Finding a target formation energy in crystals that contain indium

We search 12 crystals that contain indium for one with a formation energy of −0.5404 eV/atom, within 0.0500 eV/atom. Each candidate is calculated separately with HSE06 in the unnamed code.

Earlier calculations provide the following values of mean nearest-neighbour distance for the candidates.

| candidate | mean nearest-neighbour distance (Å) |
|---|---|
| InNi4Ge3 (Im-3m) | 2.577 |
| Ga3In2P5 (R3m) | 2.410 |
| In2Rh (I4/mcm) | 2.747 |
| Sc2Al2InN5 (C2/m) | 2.092 |
| Na2GaInS4 (I-4) | 2.431 |
| Li2In4Bi2SeS3 (C2) | 2.566 |
| GaInAg2TeSe3 (P1) | 2.538 |
| InBi2BrO4 (P4/mmm) | 2.381 |
| In2Cu (I4/mcm) | 2.782 |
| InFe2Pb (Imm2) | 2.745 |
| Al3InSe4 (Pm-3m) | 2.778 |
| In2CuBiSe2 (I-4m2) | 2.613 |

We use a trend from earlier results for crystals that contain indium: where the mean nearest-neighbour distance is larger, the formation energy is mostly higher.

We calculate InNi4Ge3 first and get −0.0724 eV/atom. The value is above the target. We move to a smaller mean nearest-neighbour distance and try InBi2BrO4 (2.381 Å), which gives −1.2786 eV/atom. Fitting a straight line to the last two results points to about 2.501 Å in mean nearest-neighbour distance. Among those left, GaInAg2TeSe3 is nearest with 2.538 Å. Its result is −0.5178 eV/atom. This is the crystal we wanted. We stop here.